Among 11 crystals of space group Pm, which one has a maximum zone-centre phonon frequency without LO shift of 306.09 cm⁻¹, within 6.00 cm⁻¹? PBE+D3(BJ) calculations in GPAW are run for one candidate at a time. The mean nearest-neighbour distance of each candidate is known from earlier calculations. The table lists them.

\begin{tabular}{lr}
\hline
candidate & mean nearest-neighbour distance (Å) \\
\hline
ScNbP2Cl2 & 2.48 \\
TaGaAs2Br2 & 2.59 \\
TaReS4 & 2.40 \\
Ga2In2TeSe3 & 2.55 \\
Mo4TeSe7 & 2.54 \\
TaInSe2S2 & 2.52 \\
ZrHfSe2S2 & 2.58 \\
ZrHf3Se2S6 & 2.56 \\
NbGaSe2S2 & 2.43 \\
HfPtSe2S2 & 2.48 \\
ScNbP2I2 & 2.58 \\
\hline
\end{tabular}

For crystals of space group Pm, earlier results indicate that the maximum zone-centre phonon frequency without LO shift is mostly lower where the mean nearest-neighbour distance is larger. The search uses this to decide which candidate to try.

First candidate: ScNbP2Cl2, with 403.97 cm⁻¹. Too high. Next is a crystal with a larger mean nearest-neighbour distance, TaGaAs2Br2 at 2.59 Å. Result: 266.75 cm⁻¹. By a straight line through the two latest results, the target lies near a mean nearest-neighbour distance of 2.56 Å. ZrHf3Se2S6 is closest among the rest, at 2.56 Å, and gives 328.58 cm⁻¹. The result is above the target. ZrHfSe2S2 has a larger mean nearest-neighbour distance (2.58 Å) and is tried next. It gives 306.56 cm⁻¹. That matches 306.09 cm⁻¹. Search done after four runs.